The question here is which of 9 crystals of space group C222 has a bulk modulus of 120.47 GPa to within 5.00 GPa. We calculate the bulk modulus candidate by candidate with PET-OMat-S, using UPET.

The following table collects the mean nearest-neighbour distance for each candidate, as obtained in earlier calculations.

```
candidate  mean nearest-neighbour distance (Å)
AuPdSn8                                  2.847
Ti2VMoSi8                                2.504
Cr3Si4As2                                2.501
Zr2TaGe6                                 2.723
TaNb2Ge6                                 2.683
PdPtSn8                                  2.830
CoNiSn8                                  2.710
ZnFeSn8                                  2.714
ZrTiSi3Ge                                2.633
```

Earlier work on crystals of space group C222 shows that their mean nearest-neighbour distance and bulk modulus mostly move in opposite directions: a larger mean nearest-neighbour distance tends to mean a lower bulk modulus. This informs our choice.

We begin with Cr3Si4As2, whose bulk modulus comes out at 166.21 GPa. Since the value is too high, the next candidate should have a larger mean nearest-neighbour distance. We chose ZrTiSi3Ge, with 2.633 Å, and found 120.33 GPa. This meets the target of 120.47 GPa within the tolerance, so the search ends with this crystal.